The search concerns 10 films with (11-20) faces that contain phosphorus, and the goal is an electron affinity of 3.965 eV, within 0.040 eV. With PBE in CP2K, the candidates are calculated one at a time. The structures used here are those obtained from a preceding relaxation with LDA.

Earlier calculations give the band gap of each candidate, as listed in the following table.

| candidate | crystal structure | film | band gap (eV) |
|---|---|---|---|
| GaAlP2(11-20) | P3m1 | 5.7 Å | 1.181 |
| Ga5AsP2N2(11-20) | R3m | 7.2 Å | 1.065 |
| Ga2AsP(11-20) | R3m | 7.8 Å | 1.074 |
| Ga3SbP2(11-20) | P3m1 | 6.0 Å | 0.232 |
| Al5SbAs3P(11-20) | R3m | 8.1 Å | 0.924 |
| Ga2In2As3P(11-20) | R3m | 10.2 Å | 0.806 |
| Ga3AsP2(11-20) | P3m1 | 5.8 Å | 0.264 |
| Ga3SbAsP(11-20) | P3m1 | 8.0 Å | 0.854 |
| Al2Ga3As2P3(11-20) | R3m | 3.9 Å | 1.869 |
| Al2AsP(11-20) | P3m1 | 9.8 Å | 1.693 |

For films with (11-20) faces that contain phosphorus, earlier results link a larger band gap to a smaller electron affinity in most cases. The choice of the next candidate follows this rule.

We begin with GaAlP2(11-20), which gives 4.641 eV.

This is too high, so a crystal with a larger band gap comes next: Al2Ga3As2P3(11-20), with 1.869 eV. It gives 3.836 eV.

A linear estimate from the two latest results places the target near a band gap of 1.759 eV. Among the remaining candidates, Al2AsP(11-20) (1.693 eV) is closest, and its result is 3.985 eV.

This crystal is the one sought, and the search ends after three runs.